Finding the biaxial strain in the (001) plane that gives Ni2PdPt (C2/m) a chosen volume per atom

This section looks for the biaxial strain in the (001) plane at which Ni2PdPt (C2/m) has a volume per atom of 13.280 Å³. A deviation of 0.010 Å³ is allowed. The calculations use SevenNet-0 in SevenNet. Results can be computed for -3, -2, -1 and 0 %, but not for any other setting.

The first run, at 0 %, gives 13.482 Å³.

So far the result is too high. Since stretching a crystal usually gives it more volume, the next setting should be -2 %. The run with -2 % gives 13.286 Å³. The result matches 13.280 Å³ within the tolerance. So the search stops after two runs.